Using PBE in VASP, I search for the biaxial strain in the (010) plane that gives B5P3N2 (Imm2) a minimum direct gap of 0.829 eV, with a tolerance of 0.004 eV. In this workflow I am limited to the settings 0, +1, +2 and +3 %.

My first run is at 0 % and gives 0.742 eV.

Because the first run, at the end of the range, gave a value that was too low, I could only move in one direction. I chose +1 % and obtained 0.798 eV.

A linear estimate from the last two runs puts the target near +1.6 %, so I run at +2 %, the closest setting available. It gives 0.827 eV.

The value is within the tolerance, which completes the search in three runs.